The question here is at which strain along [11-20] under uniaxial stress the uniaxial stress of Si3Ge5 (P3m1) reaches -1.189 GPa, within 0.100 GPa, and calculations with PET-OMAD-S in UPET are used to answer it. At our disposal are runs at the settings -1, -0.5, +0.5 and +1 % and at no others, and it is within this set that the answer has to be found.

A first calculation at +0.5 % yields 0.548 GPa. It is known that more stretching needs more tensile stress. With the current value too high, this fixes the side on which the search must continue, and the run with -1 % returned -1.223 GPa. That is close enough to -1.189 GPa, so no further run is needed.